Adjusting biaxial strain in the (010) plane to reach a target in-plane stress in Zr3Hf3Ti2O16 (C2)

The aim of this series is to determine at which biaxial strain in the (010) plane the in-plane stress of Zr3Hf3Ti2O16 (C2) reaches -1.560 GPa, within 0.300 GPa. Calculations with PBE in GPAW 26.7.0 are used to answer this. Calculations can be carried out only at the following settings: -1, -0.5, +0.5 and +1 %.

The initial run was made at -1 % and produced -3.589 GPa. It is established that more stretching needs more tensile stress. Given that the value so far is too low, the next setting to examine is +0.5 %, and its result is 1.609 GPa.

A straight line through the last two runs reaches the target at about -0.41 %. The nearest available setting is -0.5 %, which gave -1.755 GPa. The run at -0.5 %, with -1.755 GPa, satisfies the target of -1.560 GPa. In total, three runs were made.